I am searching for the share of Se replaced by Te that brings the lattice parameter c of ZnCdSe2 (R3m) to 20.3456 Å, within 0.0700 Å. Each run is an LDA calculation in SIESTA 5.4.2. Runs are possible at 0, 25, 50, 75 and 100 % and at no other setting.

First setting tried: 50 %. Result: 20.8979 Å. That is too high, and one run does not tell me which way to go, so I made a second run at 0 %. It gives 20.3594 Å. This is within tolerance, so the search ends after two runs.